For SiGe3O8 (C2/m), the aim was to find the share of Ge replaced by Sn at which the lattice parameter a reaches 8.852 Å, to within 0.020 Å. The calculations were made with r2SCAN+D3(BJ) in the unnamed code. As it stands, we can compute results at 0, 33.3, 66.7 and 100 % and at no other settings.

A first run at 0 % gave a value of 8.665 Å. 33.3 % was tried next, because the first run, made at the end of the range of settings, gave a value that was too low and left candidates on one side only. It gave 8.793 Å. This was a step in the right direction but not a sufficient one, so I went on to 100 %. It gave 9.080 Å. The results at 33.3 % and 100 % bracket the target. The next run, at 66.7 % between them, gave 8.862 Å. As this is within the tolerance, no further runs were needed. The search took four runs in total.

The runs described above are listed below in the order in which they were made.

| share replaced (%) | a (Å) |
|---|---|
| 0 | 8.665 |
| 33.3 | 8.793 |
| 100 | 9.080 |
| 66.7 | 8.862 |